This memo sets out a search for the biaxial strain in the (001) plane giving ZnSe (zinc blende) a strain normal to the plane of -1.6 % within 0.2 %, using PBE calculations in GPAW 26.7.0. Calculations can only be run at the following settings: -1.5, -0.75, +0.75 and +1.5 %.

The initial run was made at +0.75 % and gave -0.9 %. With the current result too high, the search moves to +1.5 %, because a crystal that is stretched in a plane usually gets thinner across it. The new value is -1.7 %. This is within tolerance of the target, so the search ends after two runs.